### BaSrTi2O6 (Fm-3m): setting the volume per atom by biaxial strain in the (001) plane

This brief seeks the biaxial strain in the (001) plane that brings the volume per atom of BaSrTi2O6 (Fm-3m) to 12.50 Å³ within 0.04 Å³, using WC in SIESTA 5.4.2. Runs can be performed only at -1.5, 0, +1.5 and +3 %.

The search starts at 0 %, which gives 12.27 Å³.

Because stretching a crystal usually gives it more volume, a value that is too low points towards +1.5 %. That setting yields 12.52 Å³.

This is within the tolerance, so the search ends.